Using PBEsol in the unnamed code, we calculate the phonon-limited resistivity at 300 K of 12 crystals of space group F222, one at a time, until we find one at 38 μΩ cm within 1 μΩ cm. For each candidate, the Drude plasma energy is already known from earlier calculations. The values are collected in the following table.

```
candidate,Drude plasma energy (eV)
TiNbSi2Ge2,4.2
TiTaSi4,4.3
TiSiGe,5.0
TiTaSi2Ge2,4.2
TiMoSi2Ge2,3.5
TiWSi4,3.5
TaSiGe,4.1
HfTiSi2Ge2,5.3
ZrTiSi4,5.2
TiWSi2Ge2,3.6
TiNbSi4,4.2
TiVSi4,3.8
```

Earlier results show that, for crystals of space group F222, the phonon-limited resistivity at 300 K is mostly lower where the Drude plasma energy is higher. This is the rule we use to pick candidates. We begin with TiTaSi2Ge2, which gives 15 μΩ cm. That is too low, so next we take a crystal with a lower Drude plasma energy: TiMoSi2Ge2, whose Drude plasma energy is 3.5 eV. It gives 42 μΩ cm. A straight line through the last two results puts the target at a Drude plasma energy of about 3.6 eV. Of the candidates left, TiWSi2Ge2 comes nearest (3.6 eV), and it gives 38 μΩ cm. This crystal matches the target of 38 μΩ cm, so the search ends after three runs.